### Finding a target band gap among crystals of space group Pm that contain phosphorus

Here is how I searched the 12 crystals of space group Pm that contain phosphorus for one with a band gap of 0.29 eV, to within 0.06 eV. Each band gap was calculated separately with PBE in Quantum ESPRESSO 7.5. Before these calculations, the structures were relaxed with PBEsol. The mean atomic mass, which did not need calculating, is given for each candidate in the table below.

| candidate | mean atomic mass (u) |
|---|---|
| AlGa4In3P8 | 56.1 |
| Li6AsPO8 | 17.2 |
| Al2In4SbP5 | 65.8 |
| GaInP2 | 61.6 |
| Al4Sb2AsP | 57.2 |
| AlGaAsP | 50.7 |
| Zr4Al2SbP | 71.4 |
| Al3GaSbAs2P | 56.7 |
| SbP3 | 53.7 |
| Al3Ga4InP8 | 45.2 |
| Al2GaInAsP3 | 50.8 |
| MnFe3Co4P4 | 48.5 |

For crystals of space group Pm that contain phosphorus, earlier results show the mean atomic mass and band gap mostly move in opposite directions: where the mean atomic mass is higher, the band gap is mostly smaller. That guided the choice.

1. The search began with AlGaAsP, at 1.24 eV.
2. Since the result was above the target, I moved to Al4Sb2AsP, with a higher mean atomic mass of 57.2 u, and got 0.42 eV.
3. To bring the value down, the next candidate needed a higher mean atomic mass, so I took GaInP2 (61.6 u), which gave 0.90 eV.
4. Contrary to the rule of thumb, GaInP2 took the value further from the target, which shows that the mean atomic mass does not decide everything. The search went on nonetheless. Being too high, the result pointed to a crystal with a higher mean atomic mass. That was Al2In4SbP5, at 65.8 u, with a result of 0.32 eV.

That makes this crystal the one being looked for, and the search stops here.